## Which of the crystals that contain phosphorus has the wanted density

Which of 11 crystals that contain phosphorus has a density of 8.96 g/cm³, within 0.20 g/cm³? Candidates are calculated one by one with r2SCAN+rVV10 in VASP 6.6.1. For all candidates, the mean atomic mass is available beforehand:

| candidate | structure | mean atomic mass (u) |
|---|---|---|
| Al2GaP2N | P3m1 | 33 |
| Ga2PN | P4/mmm | 46 |
| TaP | wurtzite | 106 |
| Al2GaInAs2P2 | Cm | 56 |
| AlB5PN5 | Cm | 15 |
| SrCa2P2O8 | R-3m | 28 |
| GaInAsP | Pmm2 | 73 |
| In3B3P2N4 | P3m1 | 41 |
| B4P3N | Imm2 | 19 |
| Cu3P | P6_3/mmc | 55 |
| TaNb3As2P2 | Cm | 84 |

Among crystals that contain phosphorus, those with a higher mean atomic mass mostly have a higher density, according to earlier results. The choice follows that.

1. To begin, AlB5PN5 was calculated. It gives 2.11 g/cm³.
2. Below target, so TaNb3As2P2 is chosen for its higher mean atomic mass of 84 u. It yields 8.32 g/cm³.
3. The last result is below the target, so the search moves to a higher mean atomic mass. TaP, with 106 u, gives 9.09 g/cm³.

With this result, the crystal sought is identified.